The question here is at which biaxial strain in the (010) plane the volume per atom of Zn7HgTe8 (Pm) reaches 28.79 Å³, within 0.09 Å³. We answer it with r2SCAN calculations in VASP. The settings available for a run are -1.5, 0, +1.5 and +3 %, and nothing in between.

At 0 %, the first calculation comes out at 29.37 Å³. The result so far is too high. Since stretching a crystal usually gives it more volume, the next run moves to −1.5 %, which gives 28.82 Å³. This is within the tolerance of the target, so the search stops here.